This part asks at which share of Li replaced by Cu the gap between filled and empty levels of LiNbO3 (R3c) comes to 2.990 eV, with a tolerance of 0.020 eV. To answer this, calculations were run with HSEsol in the unnamed code. Only a fixed set of settings is available for the runs, namely 0, 7.14, 12.5 and 25 %.

The search starts at 12.5 %, where the result is 2.945 eV. The value is below the target. Since a single run does not show the direction, a second run at 25 % is needed, and it gives 2.674 eV. The last step went the wrong way, so the next run is at 7.14 %, on the other side. It gives 2.993 eV. The result is within the tolerance, so the search is complete after three runs.